We search among 11 crystals that contain silicon for one with a minimum direct gap of 0.9 eV within 0.1 eV, computing one candidate at a time with PBEsol in Quantum ESPRESSO 7.5. The table below lists the mean nearest-neighbour distance of each candidate from earlier calculations.

```
candidate  structure  mean nearest-neighbour distance (Å)
SiO2            Ima2                                1.616
Li2TiSiO5     P4/nmm                                1.744
Si2GeN4          R3m                                1.845
HfSiO4         I-4m2                                1.830
Si4SnC5          I-4                                1.912
Si3SnC4        P-43m                                1.938
SiGe              Pm                                2.379
SiSnC2        P6_3mc                                1.955
Si4PbC5          I-4                                1.921
VCoNiSi3         R3m                                2.310
InSiCN          P3m1                                1.895
```

Among crystals that contain silicon, a larger mean nearest-neighbour distance has mostly gone together with a smaller minimum direct gap in earlier results, and the search makes use of this.

1. The first candidate is Si2GeN4, and its minimum direct gap comes out as 2.6 eV.
2. The result lies above the target. We move to a larger mean nearest-neighbour distance and choose Si3SnC4 (1.938 Å), which yields 1.8 eV.
3. A linear estimate from the last two results places the target near a mean nearest-neighbour distance of 2.043 Å. We take SiSnC2, the closest remaining candidate at 1.955 Å, and obtain 2.2 eV.
4. For SiSnC2 the value moves the wrong way. The mean nearest-neighbour distance guides the search only in part, and we continue. To lower the result, we pick VCoNiSi3, whose mean nearest-neighbour distance is larger at 2.310 Å. The calculation gives 0.9 eV.

This crystal matches the target of 0.9 eV, and the search stops after four runs.